Finding the right minimum direct gap among crystals that contain indium

Among 13 crystals that contain indium, one was sought with a minimum direct gap of 2.732 eV, within 0.090 eV. The LDA calculations, run in SIESTA, took one candidate at a time. The known mean atomic mass of the candidates is shown in the following table.

| candidate | structure | mean atomic mass (u) |
|---|---|---|
| Ga3InSe3S | P3m1 | 74.12 |
| GaInTeSe | P-6m2 | 97.78 |
| Al5InN6 | R32 | 27.81 |
| GaInTeS | Pmn2_1 | 86.05 |
| YSc2In2N5 | R-3m | 47.85 |
| Li5InTeN2 | P4/mmm | 33.90 |
| MgGaInO4 | R3m | 38.98 |
| Al3In3As5P | P3m1 | 69.25 |
| YSc2InN4 | I-4m2 | 43.71 |
| LiInSe2 | P-4m2 | 69.93 |
| ScInO3 | P6_3/mmc | 41.55 |
| Zn2Al3InO8 | R-3m | 32.47 |
| YSc2InN4 | P4/mmm | 43.71 |

The choice of candidates drew on a pattern seen earlier in crystals that contain indium: where the mean atomic mass was higher, the minimum direct gap was mostly smaller.

The first candidate was MgGaInO4, with a minimum direct gap of 2.274 eV. Since the value was below the target, Al5InN6 was tried next, with a lower mean atomic mass of 27.81 u. The result was 2.686 eV. With that result, the search had found its crystal after two runs.